For SiGeN2O (Cc), the uniaxial stress is to reach −3.0 GPa, within 0.4 GPa. The strain along [100] under uniaxial stress needed for this is found with PET-MAD-S 1.6+D3(BJ) calculations in UPET. The calculations cover only the settings -2, -1, +1 and +2 %.

A first run is made at +2 %. The result is 4.2 GPa.
The next run uses +1 % and gives 2.1 GPa. This choice follows from the last result, which was too high, and from the fact that more stretching needs more tensile stress.
A linear estimate from the last two runs puts the target near −1.4 %. The closest available setting is −1 %, which gives −2.1 GPa.
This is closer, but still short of the target. The next run goes on to −2 %. It gives −4.1 GPa.
The search ends without a match. −2 % and −1 % are adjacent settings, and their results bracket −3.0 GPa. Neither is close enough. −1 % comes closest, at −2.1 GPa. Between the two, a straight line crosses −3.0 GPa at about −1.5 %.

Every run described so far appears in the table below, in the order in which it was done.

<table>
<tr><th>strain (%)</th><th>uniaxial stress (GPa)</th></tr>
<tr><td>2</td><td>4.2</td></tr>
<tr><td>1</td><td>2.1</td></tr>
<tr><td>−1</td><td>−2.1</td></tr>
<tr><td>−2</td><td>−4.1</td></tr>
</table>